Task: find which of 13 crystals that contain selenium has an elastic constant C11 of 136.7 GPa, within 4.0 GPa. Elastic constant C11 is calculated one candidate at a time with PBE in the unnamed plane-wave code.

The volume per atom of each candidate is known from earlier calculations and is listed below.

```
candidate   structure  volume per atom (Å³)
Na3SbSe4        I-43m                  27.1
AlGaSeO6      P-42_1m                   9.6
Mg2TeSe         P-6m2                  23.8
ZnIn2Se4          I-4                  28.4
PdSe2            Pa-3                  20.5
CdPbSe2          R-3m                  26.6
Zn2PbSe2S       P-3m1                  21.5
Rb5CuSe3        P-62m                  41.4
SnSe        rock salt                  27.8
Mg2Zn4Se5S       P3m1                  24.1
Mg5ZnSe6           R3                  26.4
ZnNiSe2          R-3m                  17.4
Pb4TeSe3          R3m                  32.0
```

In earlier results for crystals that contain selenium, the volume per atom and the elastic constant C11 mostly move in opposite directions. A candidate with a larger volume per atom is therefore expected to have a lower elastic constant C11.

Candidate one, Pb4TeSe3, yields 60.8 GPa.

The result is below target. Next is Zn2PbSe2S, with a smaller volume per atom of 21.5 Å³, giving 91.3 GPa.

ZnNiSe2 follows, chosen for its smaller volume per atom of 17.4 Å³. Result: 134.7 GPa.

The result lies within the tolerance, so the search stops at this crystal.